We look for the pressure that gives KHF2 (I4/mcm) a volume per atom of 10.3 Å³, within 0.2 Å³. Each run is a PBEsol calculation in VASP. Runs were possible at a fixed set of settings only. These were 0, 4, 8 and 16 GPa.

We start at 0 GPa. The result is 13.3 Å³.

It is known that pressure lowers the volume per atom. With the value too high, the search turns to 8 GPa. The result there is 11.2 Å³.

The change helped but fell short. A run further along, at 16 GPa, gives 10.2 Å³.

This is close enough to the target of 10.3 Å³. The search stops after three runs.

The runs suggest, by interpolation, that 10.3 Å³ itself is reached at about 15.20 GPa.

For reference, the table shows each run from the search above, in the order they were made.

| pressure (GPa) | volume per atom (Å³) |
|---|---|
| 0 | 13.3 |
| 8 | 11.2 |
| 16 | 10.2 |